Out of 10 crystals of space group C2, which has a volume per atom of 12.8 Å³, within 0.2 Å³? I computed candidates one after another with PBE+U in VASP 6.6.1.

Candidates and their known mean atomic mass:

```
candidate     mean atomic mass (u)
Li2GaNi3O6                   29.64
Li5Fe5Co2O12                 25.99
CrCuP2O7                     26.32
BaV2O5                       39.90
MnZnTe3O8                    48.55
Li5Fe2Ni5O12                 26.33
Mn6O5F7                      30.14
Ba4Fe8CoO17                  44.23
LiSmCrO4                     39.04
YGa4Fe3O12                   36.37
```

Earlier results for crystals of space group C2 show that a higher mean atomic mass mostly goes with a larger volume per atom, which guides the choice here.

The first candidate is Li5Fe5Co2O12, with a volume per atom of 9.4 Å³. As the value fell short of the target, LiSmCrO4, whose mean atomic mass is higher at 39.04 u, was calculated next and gave 12.1 Å³. Joining the last two results by a straight line, the target falls at a mean atomic mass of about 42.42 u. Next is Ba4Fe8CoO17, at 44.23 u: 13.8 Å³. Linear estimate: the target sits at a mean atomic mass near 41.18 u. Of the remaining candidates, BaV2O5 (39.90 u) is closest, giving 12.8 Å³. That is the one, so no further candidates need to be checked.